Aim: find the strain along [001] under uniaxial stress at which B2PN (P-4m2) has a Debye temperature of 1303 K, within 2 K. Method: PBEsol, run in Quantum ESPRESSO. No setting other than 0, +1.5, +3 and +4.5 % can be run.

The search begins at +3 %, which gives 1284 K.

Too low. The direction is not yet known, so a second run is made at 0 %. It gives 1303 K. This lies close enough to the target of 1303 K, and the search stops after two runs.